# Al4GaP5 (Imm2): steering its uniaxial stress with the strain along [010] under uniaxial stress

For Al4GaP5 (Imm2), the goal is a uniaxial stress of -0.643 GPa, with a tolerance of 0.100 GPa. The setting to vary is the strain along [010] under uniaxial stress, and each run is a PET-OMat-S+D3(BJ) calculation in UPET 0.3.1. The available runs cover -1, -0.5, +0.5 and +1 % and nothing in between.

The first run, at -1 %, gives -1.365 GPa. The value so far is too low. Since more stretching needs more tensile stress, the next setting to try is +0.5 %, which gives 0.572 GPa. Drawing a straight line through the last two points puts the target near -0.44 %. The closest setting we can use is -0.5 %, and it yields -0.706 GPa. This result falls inside the tolerance, and the search stops here.